## Finding the strain along [11-20] under uniaxial stress that gives HfSeS (P3m1) the wanted band gap

This memo records a search for the strain along [11-20] under uniaxial stress at which HfSeS (P3m1) reaches a band gap of 1.32 eV, give or take 0.01 eV. All runs use G0W0@PBE in ABINIT 10.8.3. All structures used here had already been relaxed with PBE+D3(BJ). Runs are available only at -1, 0, +1 and +2 %.

A first calculation at 0 % yields 1.30 eV.
This is below the target, but one run alone does not show the trend. The second run, at +1 %, gives 1.32 eV.
That meets the target within tolerance. I ended the search after two runs.